### Biaxial strain in the (11-20) plane needed for a chosen strain normal to the plane in Mg2Ni (P6_222)

Target: a strain normal to the plane of -0.70 % for Mg2Ni (P6_222), within 0.08 %. Setting: biaxial strain in the (11-20) plane. Method: MACE-MPA-0 in MACE 0.3.16. Runs can be done only at -1, -0.5, +0.5 and +1 %, and at no other settings.

Run one is at +0.5 % and comes out at -0.37 %. The current value is too high. It is known that a crystal that is stretched in a plane usually gets thinner across it, so +1 % is the sensible next setting. It gives -0.73 %. This is close enough to -0.70 %, and the search ends.